For WMoS4 (single layer), we need the biaxial strain in its plane at which its mean nearest-neighbour distance comes to 2.398 Å within 0.001 Å. We find it with PBEsol runs in VASP. We can run at 0, +0.75, +1.5 and +2.25 % only.

Starting at +2.25 %, the calculation yields 2.408 Å. Next comes +1.5 %, chosen because stretching a crystal usually moves its atoms apart and the value so far is too high. This run gives 2.403 Å. Drawing a straight line through the last two points puts the target near +0.75 %. We run the closest available setting, +0.75 %, and get 2.398 Å. The target of 2.398 Å is thus met within the tolerance after three runs.

Each of the runs just described is listed below, in the order in which it was made.

| strain (%) | mean nearest-neighbour distance (Å) |
|---|---|
| 2.25 | 2.408 |
| 1.5 | 2.403 |
| 0.75 | 2.398 |